For MgTiB2O6 (R-3), which biaxial strain in the (11-20) plane brings the minimum direct gap to 2.858 eV, give or take 0.003 eV? We find out by running PBE in VASP 6.6.1. Keep in mind that the runs are limited to -1.6, -0.8, 0, +0.8 and +1.6 %.

A first run at 0 % comes out at 2.849 eV. The value is too low, and one run alone does not show the direction, so we add a run at +1.6 %. Result: 2.770 eV. The last step went the wrong way, and a run at −1.6 %, on the other side, gives 2.866 eV. With the target enclosed by −1.6 % and 0 %, we pick −0.8 % from between them and get 2.859 eV. That meets the target, so we stop after four runs.